# Crystals that contain oxygen: a search by shear modulus

The task is to find, among 11 crystals that contain oxygen, a crystal whose shear modulus is 55 GPa within 2 GPa. I run SevenNet-0 in SevenNet 0.13.0 for one candidate after another. For each candidate, the formation energy is known from earlier work, and I collect the values in the following table.

```
candidate    structure  formation energy (eV/atom)
Sc2GaInO6          R32                      -2.597
Rb2ZnSeSO6        R-3m                      -1.444
AlGa2Cu3O6        C2/m                      -1.608
In2Sn2IBrO6       Fmmm                      -0.912
Ba2Zr3PbO9      P4/mmm                      -2.981
KLaO2         P6_3/mmc                      -2.497
Sr2SnPbO6         P4mm                      -1.927
SrHf2PbO6        Fm-3m                      -2.993
SnO2            rutile                      -1.689
ZrHfCO          P4/mmm                      -1.680
Al4SnO8           C2/m                      -2.712
```

Earlier results for crystals that contain oxygen show that those with a higher formation energy mostly have a lower shear modulus. I use this to choose the next candidate. I start with Al4SnO8. The calculation gives 77 GPa. The result is above the target. I therefore choose Sr2SnPbO6, with a higher formation energy of -1.927 eV/atom, and get 53 GPa. This is the crystal I was after, which ends the search.